Which of 10 crystals that contain aluminium has a Debye temperature of 440 K within 10 K? Candidates calculated in turn with PBE using Quantum ESPRESSO 7.5. Volume per atom for each candidate, from earlier calculations:

| candidate | structure | volume per atom (Å³) |
|---|---|---|
| AlIn2As2P | I-4m2 | 26.360 |
| Al2NiRh | P4/mmm | 12.871 |
| Sc2AlInO6 | R3 | 11.305 |
| Sc2AlN3 | P-3m1 | 10.485 |
| AlSb | zinc blende | 30.103 |
| ScAl2InN4 | I-4 | 12.757 |
| AlNi3C | Pm-3m | 10.732 |
| Al2NiRu | Heusler | 12.832 |
| Al2AsP | Pm | 22.162 |
| YAlO3 | P3m1 | 12.610 |

Among crystals that contain aluminium, those with a larger volume per atom have mostly had a lower Debye temperature in earlier results, so the search uses volume per atom as a guide.

1. First candidate: Al2NiRh. Debye temperature: 474 K.
2. Above target, so larger volume per atom next: AlIn2As2P, volume per atom 26.360 Å³, gives 292 K.
3. This is too low, so the next candidate has a smaller volume per atom: Al2AsP, with 22.162 Å³. It gives 448 K.

This crystal fits. No further candidates checked.